## Finding the biaxial strain in the (0001) plane that gives AlGaO3 (R3c) a set density

Find, with PBEsol in VASP 6.6.1, the biaxial strain in the (0001) plane that gives AlGaO3 (R3c) a density of 5.388 g/cm³ within 0.010 g/cm³. The calculations can be run at -1.5, -0.75, 0, +0.75 and +1.5 % and at no other setting.

A first run at 0 % yields 5.273 g/cm³.

Value too low. Since stretching a crystal usually lowers its density, next: -1.5 %, giving 5.383 g/cm³. This lies within the tolerance. Done after two runs.